This search looked for a crystal among 11 crystals of space group I4/mcm with a formation energy of −0.4195 eV/atom, within 0.0400 eV/atom. The formation energy was computed one candidate at a time, with rev-vdW-DF2 in CP2K. The table below lists the mean nearest-neighbour distance of each candidate, taken from earlier calculations.

```
candidate,mean nearest-neighbour distance (Å)
TlS,2.80
WAs2,2.60
WSb2,2.91
AlTlSe2,2.64
NbV4Si3,2.46
HfV4Si3,2.47
WBi2,3.00
TaV4Si3,2.46
InSe,2.86
TlSe,2.93
TiV4Si3,2.46
```

The choice was guided by earlier results for crystals of space group I4/mcm, in which a larger mean nearest-neighbour distance was mostly found together with a higher formation energy.

The search began with WAs2. Its formation energy came out as 0.1865 eV/atom. Since the result was above the target, I moved to a smaller mean nearest-neighbour distance and took NbV4Si3 (2.46 Å). This gave −0.4607 eV/atom. A linear estimate from the last two results placed the target at a mean nearest-neighbour distance of about 2.47 Å. The nearest candidate left was HfV4Si3 (2.47 Å), which gave −0.4027 eV/atom. This identified the crystal that had been sought, so no more candidates were checked.